## Looking through crystals of two elements for a given minimum direct gap

Among 11 crystals of two elements, which one has a minimum direct gap of 5.870 eV to within 0.300 eV? We calculate the minimum direct gap with HSE06@PBE in GPAW, taking one candidate at a time. These calculations start from structures relaxed with PBE, not with the method used for the properties themselves. The mean atomic mass of each candidate is already known and is listed in the table below.

<table>
<tr><th>candidate</th><th>mean atomic mass (u)</th></tr>
<tr><td>AlN (NiAs type)</td><td>20</td></tr>
<tr><td>SbF3 (Fm-3m)</td><td>45</td></tr>
<tr><td>AlAs (zinc blende)</td><td>51</td></tr>
<tr><td>SnO2 (C2/c)</td><td>50</td></tr>
<tr><td>CdS (NiAs type)</td><td>72</td></tr>
<tr><td>BeCl2 (P3_121)</td><td>27</td></tr>
<tr><td>SiGe (Pmm2)</td><td>50</td></tr>
<tr><td>SnS2 (I-42d)</td><td>61</td></tr>
<tr><td>NaCl (CsCl type)</td><td>29</td></tr>
<tr><td>Bi2Se3 (Pnma)</td><td>131</td></tr>
<tr><td>CO2 (P6_322)</td><td>15</td></tr>
</table>

We know from earlier results that, within crystals of two elements, a higher mean atomic mass usually comes with a smaller minimum direct gap, and we let this guide the choice. The search opens with SiGe, which gives 1.213 eV. The result lies below the target, and we therefore turn to a crystal with a lower mean atomic mass: CO2, whose mean atomic mass is 15 u. It gives 8.065 eV. Drawing a straight line through the last two results, we expect the target near a mean atomic mass of 26 u. The closest remaining candidate is BeCl2 (27 u), which yields 7.905 eV. To bring the value down, the next candidate is SbF3, with a higher mean atomic mass, namely 45 u. Its result is 5.291 eV. To raise the value, the next candidate is NaCl, with a lower mean atomic mass, namely 29 u. Its result is 5.734 eV. This value lies within the tolerance of the target, so this crystal is the one we were looking for.